Using PBE in CP2K 2026.2, I searched for the share of Si replaced by Ge at which Si3Sn (P3m1) has a lattice parameter c of 6.8621 Å, with a tolerance of 0.0200 Å. Only a fixed set of settings was available for the calculations, namely 0, 33.3, 66.7 and 100 %, so the answer has to be one of these.

At 66.7 %, the first calculation gives 6.9190 Å. As the value is too high and the right direction is not yet known, the next run was at 100 %. It gives 7.0105 Å. A straight line through the last two runs reaches the target at about 46 %. The nearest available setting is 33.3 %, which gives 6.8216 Å. The search found no setting within the tolerance. The results for 33.3 % and 66.7 %, which are neighbours, lie on either side of the target of 6.8621 Å. Of these, 33.3 % is closer, with 6.8216 Å. By linear interpolation, the target would be reached at about 47 %.